We want the biaxial strain in the (001) plane at which CaClF (P4/nmm) has a volume per atom of 15.62 Å³, within 0.02 Å³. To find it, runs are made with LDA in Quantum ESPRESSO 7.5. Runs are possible at -1.5, -0.75, 0, +0.75 and +1.5 % and at no other settings.

We begin at 0 %, which gives 15.79 Å³. As things stand the result is too high. We know that stretching a crystal usually gives it more volume, and this points towards -0.75 %. That setting gives 15.70 Å³.

Drawing a straight line through the last two results, we expect the target at about -1.42 %. The nearest setting we can use is -1.5 %. It gives 15.63 Å³. Since this is close enough to 15.62 Å³, the search ends at this point.